Which of 11 crystals of three elements had a Debye temperature of 440 K, within 9 K? The Debye temperature was calculated for one candidate at a time with PBEsol in the unnamed plane-wave code. The table below shows the mean nearest-neighbour distance for every candidate, taken from earlier calculations.

```
candidate  structure  mean nearest-neighbour distance (Å)
TiCu2Mo         Pmmm                               2.5813
SrSnS2        P2_1/c                               2.7009
In3Ni2Cu        Cmmm                               2.6020
MgZnF4        I4_1md                               2.0033
HfAgSn         P-62m                               2.7935
TaWGe           I4mm                               2.7422
Ca2PtO4         Pbam                               2.1118
Hf2PC          P-3m1                               2.3915
YCdPd          P-62m                               2.8401
TaNbMo4         Cmmm                               2.7289
HfVMn2       Heusler                               2.5822
```

This rule held for crystals of three elements in earlier results: those with a larger mean nearest-neighbour distance mostly had a lower Debye temperature. It shaped the order of the search. First came MgZnF4, and its Debye temperature turned out to be 480 K. That was too high, so the next candidate had a larger mean nearest-neighbour distance: Ca2PtO4, with 2.1118 Å. It gave 434 K. That was close enough to 440 K, so this crystal was the one the search had been looking for. It took two runs.